For Sc2O3 (R-3c), the share of Sc replaced by Pb giving a lattice parameter a of 5.408 Å within 0.007 Å is located with PBE calculations in the unnamed plane-wave code. Computations were restricted to 0, 3.57, 6.25 and 25 %.

We start at 0 %, which gives 5.361 Å.

The first run used an extreme setting and gave a value below the target, so only settings on one side remain. The next is 6.25 %, which gives 5.404 Å.

This meets the target within tolerance, which ends the search.